The question addressed was at which biaxial strain in the (001) plane the minimum direct gap of KF (rock salt) attains 6.13 eV, within 0.01 eV. It was answered by PBEsol+D3(BJ) calculations performed with SIESTA. No runs can be carried out except at 0, +0.8, +1.6 and +2.4 %.

At 0 %, a value of 6.39 eV was obtained in the first run.
A value above the target was obtained in the first run, which used a setting at one end of the range. The search is therefore continued on the one remaining side, with +1.6 %. The result is 6.22 eV.
A linear estimate from the two most recent runs gives about +2.45 %. Since +2.4 % is the nearest available setting, it was used. The result was 6.14 eV.
The target of 6.13 eV is thus met within the tolerance, and the search is ended after three runs.